**Finding the biaxial strain in the (0001) plane that gives BN (P6_3/mmc) a chosen minimum direct gap**

Calculations with rev-vdW-DF2, run in Quantum ESPRESSO, can tell us at which biaxial strain in the (0001) plane the minimum direct gap of BN (P6_3/mmc) comes to 3.574 eV, within a tolerance of 0.009 eV. Only the following settings can be computed: -2.25, -1.5, -0.75 and 0 %.

We begin at -2.25 %, which gives 3.684 eV. The first run already used a setting at one end of the available range, and its result came out too high. That leaves only settings on one side to try, so the next run uses -0.75 %. It gives 3.569 eV.

That result lies within the tolerance, and the search ends here, after two runs. If we interpolate between the runs, the setting for exactly 3.574 eV comes out at about -0.815 %.